The search looks among 12 crystals that contain titanium for one with a transverse speed of sound of 3.78 km/s, within 0.09 km/s. Candidates are calculated one by one with MACE-MPA-0 in MACE.

The candidates and their known mean atomic masses are:

```
candidate       structure  mean atomic mass (u)
ScTiPt2              Amm2                120.75
HfTi2CN2           I4/mmm                 52.37
ZrTiMoSi6              P2                 44.84
BaSrHfTiO6          F-43m                 54.73
ZrHfTi2N4          P4/mmm                 52.68
SrTiO3                R3m                 36.70
TiNb2Mo5               Cm                 89.18
Ti2TaN3                Cm                 53.12
TiNbN2             P4/mmm                 42.20
Ti3Al3Co2IrRu3       Imm2                 69.82
Zr2HfTi3N6             Cm                 49.05
TiPtSiGe           Pmn2_1                 85.92
```

Earlier results for crystals that contain titanium show that those with a higher mean atomic mass mostly have a lower transverse speed of sound. This trend guided the choice of candidates.

First, TiNb2Mo5 is calculated: 2.97 km/s. This is too low, so a crystal with a lower mean atomic mass is next: Ti3Al3Co2IrRu3, at 69.82 u. It gives 3.66 km/s. With the value too low, the next candidate is BaSrHfTiO6, with a lower mean atomic mass (54.73 u). It yields 3.82 km/s. This crystal satisfies the target, and no further candidates are needed.